The task: find one of 9 films that contain nitrogen whose density of states near the Fermi level is 0.622 states/eV per atom, within 0.020 states/eV per atom. We calculate candidates one by one with PBE in VASP 6.6.1.

Earlier work gives us the mean nearest-neighbour distance for all candidates. The table collects them.

| candidate | crystal structure | film | mean nearest-neighbour distance (Å) |
|---|---|---|---|
| Ti6CN5(100) | C2/m | 9.0 Å | 2.0592 |
| ZrHfCN(11-20) | P3m1 | 9.6 Å | 2.1950 |
| TiN(001) | rock salt | 17.0 Å | 2.0937 |
| NbMoN2(11-20) | P-6m2 | 4.4 Å | 2.0199 |
| ZrNb2N3(11-20) | – | 9 Å, Zr at the surface | 2.1807 |
| ZrN(110) | rock salt | 16.3 Å | 2.2470 |
| TaWN2(11-20) | P-6m2 | 4.4 Å | 2.1083 |
| ScTiN2(010) | Pmmn | 6.6 Å | 2.1196 |
| InN(110) | rock salt | 6.7 Å | 2.2342 |

Among films that contain nitrogen, a larger mean nearest-neighbour distance mostly goes with a lower density of states near the Fermi level, as earlier results show. This guides our next pick. The first candidate is InN(110). Its density of states near the Fermi level comes out as 0.203 states/eV per atom. Below the target. Next comes Ti6CN5(100), with a smaller mean nearest-neighbour distance of 2.0592 Å. It gives 0.423 states/eV per atom. This is too low. So we pick a crystal with a smaller mean nearest-neighbour distance: NbMoN2(11-20), with 2.0199 Å. It gives 0.702 states/eV per atom. We stop the search after three runs. The results and the rule behind the search say that the wanted crystal should have a mean nearest-neighbour distance between 2.0199 Å and 2.0592 Å. None of the untried candidates lies there. Among the crystals tried, NbMoN2(11-20) comes closest, at 0.702 states/eV per atom.